The aim is to find the pressure that brings the volume per atom of Li5BiO (F-43m) to 16.251 Å³, within 0.200 Å³. We answer this with r2SCAN+D4 in VASP. The available settings are limited to 0, 2, 4 and 8 GPa.

We start at 4 GPa and obtain 15.251 Å³.

The current value is too low. Since pressure lowers the volume per atom, the next run uses 2 GPa and gives 16.150 Å³. The result meets the target of 16.251 Å³ within the tolerance, so the search stops after two runs.